### On the share of Hg replaced by Cd at which CaHg (CsCl type) attains a prescribed longitudinal speed of sound

At what share of Hg replaced by Cd does the longitudinal speed of sound of CaHg (CsCl type) come to 2.95 km/s, within a tolerance of 0.03 km/s? This is settled by calculations at the PET-OMAD-S level in UPET. Calculations are, however, available only at 0, 33.3, 66.7 and 100 %, so the answer must be drawn from these settings alone.

We begin at 33.3 %, which gives 3.12 km/s. This is too high, and a single run does not show in which direction to proceed, so a second run is made at 66.7 %. It gives 3.35 km/s. A linear estimate from the last two points places the target near 9 %, so the next run is at 0 %, the closest setting available. It gives 2.97 km/s. The target of 2.95 km/s is thereby met to within the tolerance, and the search stops here.